The question is at which strain along [100] under uniaxial stress the volume per atom of WO3 (P4/ncc) comes to 14.57 Å³, within 0.01 Å³. The runs use SevenNet-l3i5 in SevenNet. Runs are possible only at 0, +1.2, +2.4 and +3.6 %.

Start at +1.2 %. The run gives 14.47 Å³. The value so far is too low. Since stretching a crystal usually gives it more volume, the next setting is +2.4 %. It gives 14.53 Å³. A linear estimate from the last two runs gives about +3.2 %. The run is made at +3.6 %, the nearest setting. Result: 14.57 Å³. This lies within the tolerance. The search is complete after three runs.